Tuning the change in volume per atom of Te (P3_121) by pressure

We searched for the pressure that brought the change in volume per atom of Te (P3_121) to −7.541 %, to within 0.300 %, using r2SCAN calculations in VASP. Only a fixed set of settings was available for the simulations: 0.5, 1, 1.5 and 2 GPa.

The first run, at 0.5 GPa, gave −3.312 %. The first run had used the setting at one end of the range, and its value came out too high. That left only settings on one side, so the next run used 1 GPa, which gave −5.769 %. Drawing a straight line through the two latest results suggested about 1.36 GPa. The nearest setting, 1.5 GPa, gave −7.702 %. The value was within the tolerance of the target, which ended the search after three runs.